Using PBEsol in VASP, we searched for the biaxial strain in the (001) plane giving a volume per atom of 16.73 Å³ for Ta3NbO10 (Amm2), to within 0.04 Å³. The available runs covered -3.6, -2.4, -1.2 and 0 % and no other settings.

Starting at 0 %, we obtained 17.29 Å³.

The value was too high. Since stretching a crystal usually gives it more volume, the next run used -2.4 %, which gave 16.75 Å³.

The value was within the tolerance, which ended the search.